### Search over pressure for a target isotopically pure lattice thermal conductivity at 300 K in BeS (zinc blende)

For BeS (zinc blende), the pressure was sought at which the isotopically pure lattice thermal conductivity at 300 K equalled 321 W/(m K) to within 9 W/(m K). All runs used PET-OMAD-S in UPET 0.3.1. The calculations could be set up at 0, 3, 6, 9 and 12 GPa and at no other settings.

The starting point was 0 GPa. The result was 226 W/(m K). The search started from an end setting, where the value was found to be too low. This left settings on one side only. 3 GPa followed and yielded 278 W/(m K). The last two runs, joined by a straight line, indicated about 5.5 GPa. At 6 GPa, the closest available, the result was 324 W/(m K). The tolerance was met, and the search ended here.

The runs described above are listed below in the order in which they were carried out.

```
pressure (GPa)  lattice thermal conductivity at 300 K, single isotopes (W/(m K))
0                                                                            226
3                                                                            278
6                                                                            324
```